Using PBE in CP2K, we calculate the density of TaPb2BiO6 (R-3) at several settings of the strain along [11-20] under uniaxial stress, looking for the one that gives 9.621 g/cm³ within 0.005 g/cm³. Runs are available at -2, -1, 0, +1 and +2 % and at no other settings.

A first calculation at 0 % yields 9.574 g/cm³. Our current value is too low. Because stretching a crystal usually lowers its density, the next run uses -2 %, and the result is 9.619 g/cm³. That is within the tolerance, and no further runs are needed.